Here the question was which of 10 crystals that contain zirconium reaches a band gap of 0.172 eV, to within 0.030 eV. The candidates were done one after another with rev-vdW-DF2 in CP2K 2026.2. For the crystal structures, a relaxation with another method, r2SCAN+D3(BJ), was done first. Before starting, we already had the mean atomic mass for all candidates, given in the following table.

| candidate | structure | mean atomic mass (u) |
|---|---|---|
| ZrHf3Se3S5 | Cm | 85.33 |
| ZrHf2Se3S3 | P3m1 | 86.81 |
| ZrHf2TiBr4N4 | Fmm2 | 72.64 |
| ZrSnSeS3 | P3m1 | 64.18 |
| ZrHfSn4Se4S8 | Cm | 73.16 |
| ZrHf3Se3S5 | Pm | 85.33 |
| ZrSiTe | P4/nmm | 82.30 |
| ZrHf2WSe3S5 | Pm | 85.77 |
| ZrHfTe2Se2 | P2/m | 113.81 |
| Zr2HfSnTe8 | Cm | 125.04 |

Earlier results for crystals that contain zirconium show that those with a higher mean atomic mass mostly have a smaller band gap. That gives a sensible way to choose which candidate to try.

The search begins with ZrHf2TiBr4N4. Its band gap is 1.438 eV.

The value is too high. Going to a higher mean atomic mass leads to Zr2HfSnTe8 at 125.04 u, which gives 0.000 eV.

A straight line through the last two results puts the target at a mean atomic mass of about 118.77 u. Of the crystals left, ZrHfTe2Se2 comes nearest (113.81 u), and it gives 0.000 eV.

The result is below the target. I therefore moved to a crystal with a lower mean atomic mass, namely ZrHf2Se3S3 (86.81 u), which gives 0.170 eV.

That is close enough to 0.172 eV, so the search stops with this crystal.